Tuning AlRh (CsCl type) to a wanted density by varying the pressure

To find the pressure that brings the density of AlRh (CsCl type) to 8.247 g/cm³ (within 0.020 g/cm³), I ran a series of PET-MAD-S 1.6 calculations with UPET 0.3.1. You can't pick an arbitrary value here. Runs are possible only at 0, 2.5, 5 and 7.5 GPa.

The run at 7.5 GPa is the starting point, and it yields 8.476 g/cm³. The value so far is too high. Since pressure raises the density, the next setting to try is 5 GPa, and that gives 8.371 g/cm³. A straight line through the last two runs reaches the target at about 2.0 GPa. The nearest available setting is 2.5 GPa, which gives 8.260 g/cm³. So 2.5 GPa does it, with 8.260 g/cm³. That took three runs in total.